For SiO2 (rutile), the pressure is varied until the lattice parameter a is 4.131 Å within 0.001 Å. All runs use BKS in LAMMPS. Runs are possible only at the following settings: 0, 2, 4 and 8 GPa.

The first run, at 0 GPa, gives 4.146 Å.

The current value is too high. It is known that pressure usually shortens the lattice parameters. The next setting is therefore 4 GPa, giving 4.131 Å.

The result is within the tolerance, and the search stops.